Finding which of the 12 crystals of space group Pm that contain oxygen has a bulk modulus of 123.59 GPa, within 7.00 GPa, meant calculating the candidates one after the other, which I did with PBEsol in VASP 6.6.1. Earlier calculations give the formation energy for every candidate, and I have collected these in the following table.

| candidate | formation energy (eV/atom) |
|---|---|
| Mg2ZnCdTeSO2 | −1.26 |
| TaNbV2O10 | −2.52 |
| SiGeSn2O8 | −1.94 |
| ZnGeO2 | −1.22 |
| Li6AsPO8 | −2.24 |
| Mg2ZnCdS2O2 | −1.46 |
| Ba2SeSO6 | −2.16 |
| Mg2ZnCdTe2O2 | −1.17 |
| CaHfTiPbO6 | −2.92 |
| K2Y2SO3 | −2.56 |
| ZrSiGeSnO8 | −2.36 |
| Pb2SeSO6 | −1.25 |

Earlier results for crystals of space group Pm that contain oxygen show that those with a higher formation energy mostly have a lower bulk modulus, and I used this to guide the choice.

For Mg2ZnCdS2O2, the first one I calculated, the result was 80.53 GPa. The value fell short, so I went on to Ba2SeSO6, whose formation energy of −2.16 eV/atom is lower. It came out at 52.38 GPa. Ba2SeSO6 did not behave as the rule of thumb suggested and moved the result away from the target. Evidently the formation energy is not the whole story, and I kept going. Since the result was below the target, I moved to CaHfTiPbO6, with a lower formation energy of −2.92 eV/atom, and got 122.02 GPa. That makes this crystal the one being looked for, and the search stops here.